Selecting from crystals that contain tantalum by target volume per atom

This brief searches 14 crystals that contain tantalum for a volume per atom of 14.117 Å³ within 0.200 Å³. Candidates are calculated one by one with SCAN+rVV10 in VASP 6.6.1. Each candidate's mean atomic mass is known in advance:

```
candidate             structure  mean atomic mass (u)
Ta2O5                      Cmmm                  63.1
Ta5NbC3                    P31m                 114.9
Ta3Mo                     Fm-3m                 159.7
TaPb2BiO6                  Pmm2                  90.0
ScTaSn2O6                 Fm-3m                  55.9
Ta3Nb                     Fm-3m                 158.9
Sr2TiTaNi2As4              C222                  82.1
TiTaSi4                    F222                  56.9
TaSi2                    P6_422                  79.0
Ti2TaW5                  I4/mmm                 149.5
NaTaO3         cubic perovskite                  50.4
TaO2                   P4_2/mnm                  71.0
LaTaSn2O6                 Fm-3m                  65.3
TaP                      I4_1md                 106.0
```

Among crystals that contain tantalum, a higher mean atomic mass has mostly gone with a larger volume per atom in earlier results. The choice follows this.

1. A first calculation, for Sr2TiTaNi2As4, gives 20.059 Å³.
2. That is too high. The next candidate has a lower mean atomic mass: NaTaO3 (50.4 u), which gives 12.159 Å³.
3. Drawing a straight line through the last two points gives a mean atomic mass of roughly 58.3 u. Nearest among the rest is TiTaSi4 (56.9 u), yielding 14.085 Å³.

That matches the target of 14.117 Å³ within the tolerance, so this is the crystal looked for, found after three runs.